**Screening crystals of 5 elements for a chosen formation energy**

Our goal is to find, among 9 crystals of 5 elements, a crystal with a formation energy of −2.2645 eV/atom, to within 0.0900 eV/atom. The formation energy is calculated with PBEsol in GPAW 26.7.0, one candidate at a time. Earlier calculations give us the volume per atom of every candidate, as listed here:

| candidate | structure | volume per atom (Å³) |
|---|---|---|
| GeSnPb2Se2S2 | Pm | 25.44 |
| Sn4Pb2TeSe2S3 | Cm | 26.31 |
| ZnHgSiSe2S2 | C2 | 22.80 |
| LiZnPTeSe3 | P1 | 25.64 |
| CuAgHgSnS4 | I-4 | 22.40 |
| Mg4Zn2CoNiF16 | P-1 | 11.22 |
| BaSr2PbHF7 | Pm | 17.15 |
| CsRbInAgBr6 | F-43m | 32.29 |
| Rb2NaTi2AgO6 | C2 | 15.02 |

Earlier results give a useful rule for crystals of 5 elements: where the volume per atom is larger, the formation energy is mostly higher as well. We let this guide the choice.

Our first choice is CuAgHgSnS4, and we get −0.3047 eV/atom. The result exceeds the target. The next choice, Rb2NaTi2AgO6, has a smaller volume per atom of 15.02 Å³ and gives −2.2223 eV/atom. That settles it: this is the crystal we were looking for, found after two runs.